For MgCd3Se2S2 (Amm2), the question is which biaxial strain in the (010) plane gives an in-plane stress of −1.4 GPa, within 0.2 GPa. Calculations with PBEsol, run in VASP, are used to answer it. The runs were limited to -2.4, -1.2, +1.2 and +2.4 %, and any answer has to be chosen from among these settings.

The search starts at −2.4 %, and the value there is −1.9 GPa. Because more stretching needs more tensile stress, a result that is too low tells us which side to search on. The next run uses −1.2 % and gives −1.0 GPa. For this case no setting is good enough. The target of −1.4 GPa lies between the results for −2.4 % and −1.2 %, neighbours in the list of settings, and both miss it by more than the tolerance. −1.2 % comes closest, at −1.0 GPa, and a straight line through the two results meets the target at about −1.7 %.